Pressure as a means of setting the volume per atom of MoP (WC type)

We seek the pressure at which the volume per atom of MoP (WC type) equals 14.28 Å³ to within 0.03 Å³. The calculations use PBE as implemented in CP2K 2026.2. Runs are limited to 0, 2.5, 5 and 10 GPa, and no intermediate settings are available.

A first calculation is made at 0 GPa and gives 14.62 Å³. So far the value is too high. It is known that pressure lowers the volume per atom. The search therefore moves to 5 GPa, which gives 14.29 Å³. This agrees with the target of 14.28 Å³ within the tolerance, and the search ends after two runs.